This section shows how the shear strain between [001] and [110] needed for a band gap of 3.88 eV in MgSe (zinc blende) can be found by calculation. We accept a deviation of 0.01 eV and use HISS+SOC in the unnamed plane-wave code. The crystal structures used here had previously been relaxed with HSE06. The calculations can be carried out only at the following settings: 0, +1.12, +2.25 and +3.38 %.

At 0 %, the calculated value is 3.93 eV.

Since the first run sat at the edge of the available settings and its value was too high, the remaining settings all lie on one side. Of these, +1.12 % is tried next and gives 3.91 eV.

The direction was correct, but the target has not yet been reached. Continuing to +3.38 %, we obtain 3.85 eV.

If we draw a straight line through the last two runs, it meets the target at roughly +2.3 %. We therefore take the nearest available setting, +2.25 %, and obtain 3.88 eV.

This lies within the tolerance, and we stop the search at this point.